Which of 15 films that contain tin has a work function of 4.339 eV, to within 0.030 eV? We calculate the work function for one candidate at a time, using PBEsol in the unnamed code.

From earlier calculations we already know the mean nearest-neighbour distance of each candidate:

\begin{tabular}{lrrr}
\hline
candidate & crystal structure & film & mean nearest-neighbour distance (Å) \\
\hline
AuSnAs(100) & C2 & 13.3 Å & 2.5450 \\
In5Sn(10-10) & R32 & 4.9 Å & 3.0451 \\
Ti3Sn(110) & Fm-3m & 4.6 Å & 2.6545 \\
CuAuSn8(010) & C222 & 5.8 Å & 2.7202 \\
GeSn2C(100) & Pmn2\_1 & 5.8 Å & 2.2892 \\
Mg2PtSn(11-20) & P6\_3/mmc & 11.5 Å & 2.6789 \\
Al2Ni3Sn(110) & – & 12 Å, Sn at the surface & 2.4634 \\
GeSn(100) & C2/m & 10.7 Å & 2.7139 \\
Cu3Sn(0001) & P6\_3/mmc & 6.4 Å & 2.6141 \\
GaSn2Bi3(001) & – & 10 Å, Ga at the surface & 2.9477 \\
ZrTiSn2(100) & Pmn2\_1 & 6.3 Å & 2.8026 \\
Ge2Sn3C(11-20) & P3m1 & 6.1 Å & 2.3716 \\
TiSnSe(11-20) & P3m1 & 6.7 Å & 2.5587 \\
PdPtSn8(100) & C222 & 6.4 Å & 2.7401 \\
InFe4Sn3(10-11) & – & 8 Å, In at the surface & 2.5423 \\
\hline
\end{tabular}

For films that contain tin, earlier results suggest that the work function is mostly smaller where the mean nearest-neighbour distance is larger. This is our guide in choosing the next candidate.

The search starts with In5Sn(10-10), for which we obtain 4.159 eV. We are below the target, so we go to GaSn2Bi3(001), whose mean nearest-neighbour distance is smaller at 2.9477 Å. This gives 4.215 eV. A straight line through the last two results puts the target at a mean nearest-neighbour distance of about 2.7320 Å. Of the crystals left, PdPtSn8(100) comes nearest, with 2.7401 Å, and it gives 4.140 eV. Against the rule of thumb, PdPtSn8(100) takes us further from the target. This shows that mean nearest-neighbour distance is not the only thing that matters, but we continue. Since the value is too low, we look for a smaller mean nearest-neighbour distance. TiSnSe(11-20) has 2.5587 Å, and its result is 4.323 eV. This is close enough, so this crystal is our answer after four runs.